# Biaxial strain in the (001) plane needed for a target Fermi velocity in AlCoRuSn (P4mm)

Search over biaxial strain in the (001) plane for AlCoRuSn (P4mm). Goal: Fermi velocity = 4.01 ×10⁵ m/s within 0.02 ×10⁵ m/s. Runs: PBEsol, FLEUR. Structures relaxed beforehand with PBE. Runs are available only at -2, -1, 0, +1 and +2 %.

The first calculation, at 0 %, gives 3.91 ×10⁵ m/s. Value too low. Probe at −2 % to find the direction: 3.54 ×10⁵ m/s. Estimate by straight line: +0.5 %. Next run at +1 %: 4.00 ×10⁵ m/s. +1 % gives 4.00 ×10⁵ m/s, which meets the target of 4.01 ×10⁵ m/s. Three runs in total.